# Finding the shear strain between [001] and [010] at which BaTiO3 (Amm2) reaches a set minimum direct gap

Calculations with GLLB-SC in GPAW determine at which shear strain between [001] and [010] the minimum direct gap of BaTiO3 (Amm2) reaches 4.46 eV, to within 0.02 eV. All calculations use structures previously relaxed with HSE06. Calculations are available only at 0, +1.8, +3.6 and +5.4 %.

At 0 %, the first run yields 4.82 eV. An extreme setting was tried first and returned a value above the target. The search continues on the one side left, with +3.6 %, which gives 4.61 eV. By a linear estimate the target lies at about +6.2 %. The run at +5.4 %, the nearest setting, gives 4.45 eV. The result lies close enough to 4.46 eV, within the tolerance, and the search is complete.